## Finding the biaxial strain in the (110) plane that gives Ta2Cd2O7 (Fd-3m) a chosen density

This search concerns Ta2Cd2O7 (Fd-3m). We want its density to come to 8.123 g/cm³, within 0.020 g/cm³, by choosing the biaxial strain in the (110) plane. Each setting is calculated with PBEsol in VASP. Only a fixed set of settings is available. These are 0, +1.5, +3 and +4.5 %.

We start at 0 %. The result is 8.266 g/cm³. Our value is too high. It is known that stretching a crystal usually lowers its density. This points to +3 % as the next setting. With +3 %, the value is 7.956 g/cm³. By a straight line through the last two points, the target lies at about +1.4 %. We run at +1.5 %, the nearest setting. This gives 8.111 g/cm³. This result matches 8.123 g/cm³ within the tolerance. So the search is complete.

The next table collects the runs described so far. They are listed in the order they were made.

```json
[
  {"strain (%)": 0, "density (g/cm³)": 8.266},
  {"strain (%)": 3, "density (g/cm³)": 7.956},
  {"strain (%)": 1.5, "density (g/cm³)": 8.111}
]
```